The aim is to find the uniaxial strain along x at which SnO2 (rutile) reaches an energy above the undeformed crystal of 3.1 meV/atom, to within 0.4 meV/atom. We use LDA calculations, run in the unnamed code. Calculations are only available at the following settings: -3, -2.4, -1.8, -1.2 and -0.6 %.

We start at -2.4 %, which gives 5.4 meV/atom. So far the result is too high. We know that the energy rises as the crystal is deformed further, and that points the search toward -1.8 %. The run with -1.8 % gave 3.0 meV/atom. That is within the tolerance, so the search stops here.